Target: a minimum direct gap of 3.07 eV ± 0.02 eV for BP (zinc blende). Runs with GFN1-xTB in tblite vary the shear strain between [110] and [001] until the target is met. Runs are possible only at 0, +1.12, +2.25 and +3.38 %.

At 0 %, the first result is 3.18 eV.

The opening run takes an extreme setting. Its value comes out too high, so only the settings on one side stay in play. Next is +1.12 %, which gives 3.07 eV. This lies within the tolerance, so the search ends after two runs.